Using PBE in GPAW 26.7.0, we searched for the pressure at which NiAgAsBr (R3m) has a density of 7.06 g/cm³, within 0.03 g/cm³. Only 0, 1.5, 3, 4.5 and 6 GPa are available as settings for the runs.

We started at 0 GPa. This gives 6.58 g/cm³.

The current result is too low. Because pressure raises the density, the search moved to 1.5 GPa, which gave 6.75 g/cm³.

From a straight line through the last two results, the target lies at about 4.2 GPa. At 4.5 GPa, the closest setting, the value is 7.05 g/cm³.

The target was 7.06 g/cm³, and this result is within the tolerance. The search ended after three runs.

The table summarizes the runs described above in chronological order.

<table>
<tr><th>pressure (GPa)</th><th>density (g/cm³)</th></tr>
<tr><td>0</td><td>6.58</td></tr>
<tr><td>1.5</td><td>6.75</td></tr>
<tr><td>4.5</td><td>7.05</td></tr>
</table>